### Tuning the share of Hf replaced by Zr to reach a chosen lattice parameter a for HfNbN2 (P-6m2)

Task: find the share of Hf replaced by Zr that gave HfNbN2 (P-6m2) a lattice parameter a of 3.0560 Å, to within 0.0009 Å. The calculations were done with PET-MAD-S 1.6 in UPET 0.3.1. Calculations were limited to the settings 0, 25, 50, 75 and 100 %.

The search started with a run at 100 %, which gave 3.0581 Å. With the first run at the end of the available range and its result too high, every remaining candidate lay on one side. We took 75 % next and obtained 3.0538 Å. No setting met the target. The results for 75 % and 100 %, two neighbouring settings, bracketed 3.0560 Å, but both lay outside the tolerance. The nearest was 100 % at 3.0581 Å, and linear interpolation between them put the target at roughly 88 %.